Here we search among 12 crystals of three elements for a crystal with a mean nearest-neighbour distance of 2.3368 Å, give or take 0.0400 Å. Each candidate is calculated separately with r2SCAN in the unnamed plane-wave code. The table below gives the mean atomic mass of each candidate, a value we already know before the search begins.

| candidate | structure | mean atomic mass (u) |
|---|---|---|
| TiWO4 | P-42_1m | 49.28 |
| In2AuSn2 | C222 | 132.81 |
| NiCu2Ag | P4mm | 73.41 |
| InBN2 | Cm | 38.41 |
| Y2AlN3 | Immm | 41.14 |
| MgIn2As2 | R-3m | 80.76 |
| TiNi4Si3 | R3 | 45.86 |
| Y2Hf2O7 | Fd-3m | 58.80 |
| Hf2InC | R3m | 120.95 |
| Y4Sb2Se3 | P-43m | 92.90 |
| ZrTi3O8 | P2 | 30.23 |
| In3AuPd4 | P-6m2 | 120.89 |

Earlier work on crystals of three elements shows a trend that helps here, since a higher mean atomic mass tends to come with a larger mean nearest-neighbour distance. Following this trend, we can pick the next candidate more sensibly. We begin with Y4Sb2Se3, whose mean nearest-neighbour distance comes out as 2.8880 Å. To bring the value down toward the target, we pick a crystal with a lower mean atomic mass, namely TiNi4Si3 with 45.86 u. It yields 2.3643 Å. That is close enough to 2.3368 Å, which makes this crystal the one we wanted. We needed two runs to find it.